## Selection by density from crystals of two elements

The task in this entry is to find, among 16 crystals of two elements, one whose density is 3.064 g/cm³ within 0.400 g/cm³. Each candidate is calculated separately with PBE in the unnamed plane-wave code.

I list the candidates with their mean atomic mass, which is known in advance.

```
candidate,mean atomic mass (u)
W2Cl3 (P-6m2),94.8
BC (rock salt),11.4
ZnBr (R-3m),72.6
Mg5O (P6_3/mmc),22.9
KW3 (P6_3/mmc),147.7
ZnOs2 (P6/mmm),148.6
GeCl3 (I4/mmm),44.7
Pb3O (Fm-3m),159.4
SiC3 (R-3m),16.0
As3P2 (P-3m1),57.3
Nb3Br2 (R-3c),87.7
Ta2H3 (Pm-3m),73.0
Sb5P2 (P2/m),95.8
CrW (WC type),117.9
GaAs (P4_2/mnm),72.3
SbP (rock salt),76.4
```

Among crystals of two elements, a higher mean atomic mass has mostly gone with a higher density in earlier results. I let this guide which candidate to try. GaAs comes first and gives 4.794 g/cm³. Since the result lies above the target, I choose a candidate with a lower mean atomic mass. It is As3P2 (57.3 u), and the result is 4.804 g/cm³. The result for As3P2 moved away from the target, against the rule of thumb, so mean atomic mass is not all that counts. I continue the search. Since the result lies above the target, I choose a candidate with a lower mean atomic mass. It is GeCl3 (44.7 u), and the result is 2.998 g/cm³. This crystal fits 3.064 g/cm³, and it ends the search after three runs.